At which share of Mn replaced by Ni does the volume per atom of MnPdGe (P-62m) reach 14.0 Å³, within 0.1 Å³? Calculations with PBEsol in Quantum ESPRESSO 7.5 are used to find it. The choice of setting is restricted to 0, 33.3, 66.7 and 100 %.

At 100 %, the result is 13.2 Å³. Because the first run sat at the edge of the range and its value was too low, the search can only move in one direction. 33.3 % is next and yields 13.9 Å³. That meets the target of 14.0 Å³. Search complete.